We search for the strain along [001] under uniaxial stress that brings the volume per atom of Mo3P (I-42m) to 14.18 Å³, allowing 0.01 Å³, using PBEsol in the unnamed code. We can run the calculation at -2.25, -1.5, -0.75 and 0 %, but not at any other setting.

The first run, at 0 %, gives 14.22 Å³. Setting −0.75 % is tried next and gives 14.18 Å³. The choice follows from the last result being too high, since stretching a crystal usually gives it more volume. The result is close enough to 14.18 Å³, and no further runs are needed.